For InTe (rock salt), find the strain along [001] under uniaxial stress that gives a density of 6.81 g/cm³, within 0.01 g/cm³. Method PBE+D3(BJ), program CP2K. Settings other than -3, -2, -1 and 0 % cannot be run.

Beginning at 0 %: 6.73 g/cm³. Stretching a crystal usually lowers its density. With the value too low, this points to -2 %, which gives 6.81 g/cm³. That meets the target of 6.81 g/cm³ within tolerance after two runs. Search complete.